At which pressure does the lattice parameter c of YScAlN3 (P2/c) come to 5.4412 Å, to within 0.0060 Å? This question is addressed through PBEsol calculations carried out in VASP. Runs are possible at 0, 5, 10 and 15 GPa and at no other settings.

The initial run was made at 0 GPa and produced 5.5290 Å.

The value obtained so far is too high. Since pressure usually shortens the lattice parameters, the next run was made at 10 GPa, which gives 5.4413 Å.

The search is therefore complete, having required two runs in total.